Among 12 crystals of space group P4/mmm, one is sought whose formation energy lies within 0.10 eV/atom of −2.78 eV/atom. Candidates are calculated one after the other, using r2SCAN in VASP. The table lists the mean nearest-neighbour distance of each candidate, taken from earlier calculations.

| candidate | mean nearest-neighbour distance (Å) |
|---|---|
| YNbPb2O6 | 2.19 |
| Ga2SbP | 2.72 |
| Al2TeSe | 2.96 |
| GaPt6Pb | 2.76 |
| TiNbAl5Mo | 2.77 |
| Sr3HfTi2O9 | 2.13 |
| TaWN2 | 2.19 |
| Ba6GaBiO2 | 2.94 |
| Ca2ZrTaO6 | 2.18 |
| Y6SnPb | 3.41 |
| Al6CoPtRu4 | 2.55 |
| Ba2ZrPbO6 | 2.28 |

For crystals of space group P4/mmm, the mean nearest-neighbour distance and the formation energy mostly rise together. Earlier results show this. The choice of the next candidate follows it.

1. Starting with Ba6GaBiO2 gives −1.55 eV/atom.
2. This is too high. A crystal with a smaller mean nearest-neighbour distance is next: Al6CoPtRu4, with 2.55 Å. It gives −0.78 eV/atom.
3. The result for Al6CoPtRu4 moved away from the target, against the rule of thumb. The mean nearest-neighbour distance is not all that counts. We are above the target, so we move to a smaller mean nearest-neighbour distance and take Sr3HfTi2O9 (2.13 Å). The result is −3.56 eV/atom.
4. A linear estimate from the last two results gives a mean nearest-neighbour distance of about 2.25 Å. The closest remaining candidate is Ba2ZrPbO6, at 2.28 Å. The result is −2.80 eV/atom.

The crystal meets the target. No further candidates are needed.